Among 10 crystals that contain oxygen, one with a minimum direct gap of 2.05 eV, within 0.08 eV, is sought. The minimum direct gap is calculated for one candidate at a time at the PBE level with GPAW.

Values of the formation energy from earlier calculations are given below for all candidates.

\begin{tabular}{lr}
\hline
candidate & formation energy (eV/atom) \\
\hline
CsYTi2O6 (P4/mmm) & -2.8128 \\
LuOF (R-3m) & -3.7420 \\
WMoTeO9 (P3m1) & -1.5791 \\
AlIn2Cu3O6 (C2/m) & -1.3661 \\
Na2TaNbO6 (Fm-3m) & -2.5589 \\
CdCo4HgO8 (F-43m) & -0.9037 \\
Mg3ZnO4 (Cmmm) & -2.3362 \\
TiSnO4 (Pmn2\_1) & -2.2991 \\
SrHfAl2O6 (P4/mmm) & -2.8505 \\
K3As5O9 (P31m) & -1.3989 \\
\hline
\end{tabular}

Earlier results for crystals that contain oxygen show that a higher formation energy mostly goes with a smaller minimum direct gap, and this trend is used to guide the choice of candidates. The first candidate, LuOF, yields a minimum direct gap of 5.02 eV. As the result is too high, K3As5O9 is calculated next, its formation energy of -1.3989 eV/atom being higher. It yields 3.05 eV. Since this result is too high, a crystal with a higher formation energy is selected next: CdCo4HgO8, with -0.9037 eV/atom, which gives 0.55 eV. A straight line through the last two results places the target at a formation energy of about -1.2008 eV/atom. Of the remaining candidates, AlIn2Cu3O6 (-1.3661 eV/atom) lies closest and gives 1.21 eV. The search was concluded without a match. Based on the results obtained and the selection rule applied, the sought crystal is expected to have a formation energy between -1.3989 eV/atom and -1.3661 eV/atom, but no untried candidate falls within this interval. The closest result, 1.21 eV, was obtained for AlIn2Cu3O6.